At which share of Sr replaced by Ca does the mean nearest-neighbour distance of SrSe (rock salt) come to 2.9997 Å, within 0.0090 Å? Calculations with r2SCAN in VASP answer this. Only the settings 0, 25, 75 and 100 % can be run.

At 25 %, the first result is 3.1016 Å. Since the result exceeds the target and a single point gives no direction, a probe at 75 % follows. It returns 3.0192 Å. The last step went in the right direction but not far enough. The next run is at 100 %, further on. It gives 2.9724 Å. The results for the adjacent settings 75 % and 100 % enclose 2.9997 Å, yet each lies outside the tolerance. The closest result belongs to 75 % and amounts to 3.0192 Å. Joining the two results by a straight line gives an estimate of about 85 % for the target.